Among 10 crystals that contain sulfur, the aim is to find a crystal with a band gap of 1.36 eV, within 0.03 eV. Each candidate is calculated in turn, using HSE06@PBE in GPAW 26.7.0. These calculations start from structures relaxed in a preceding step with rev-vdW-DF2.

The mean atomic mass of every candidate is already known and is listed in the table below.

```
candidate,structure,mean atomic mass (u)
WMo3Te6S2,Pm,108
WTeS,R3m,114
GeSnTeS,R3m,88
ZrSO,P3m1,46
Mo2SeS3,Cm,61
PtSnSe3S,Pm,97
NbReW2S8,Pmm2,75
BiSbTe2S,Cm,124
Au2WS4,P-42m,101
WMo3Te2S6,Pm,77
```

Among crystals that contain sulfur, earlier results show that those with a higher mean atomic mass mostly have a smaller band gap. This guides the choice of the next candidate. Beginning with WTeS, the workflow obtains a band gap of 0.98 eV. Since the result lies below the target, a crystal with a lower mean atomic mass is taken next: Au2WS4, at 101 u, which gives 1.32 eV. Drawing a straight line through the two most recent results places the target near a mean atomic mass of 99 u. The nearest remaining crystal is PtSnSe3S, at 97 u, which yields 0.58 eV. Against the rule of thumb, the result for PtSnSe3S lies further from the target than before, so the mean atomic mass does not account for everything. The search proceeds. With the last result too low, NbReW2S8 is chosen next for its lower mean atomic mass of 75 u. Its calculation gives 1.11 eV. From the last two points, a linear estimate suggests a mean atomic mass of roughly 65 u. The candidate nearest to this is Mo2SeS3, with 61 u, and its result is 1.35 eV. Since the result lies within the tolerance around the target of 1.36 eV, this crystal is the one sought, and the search is complete.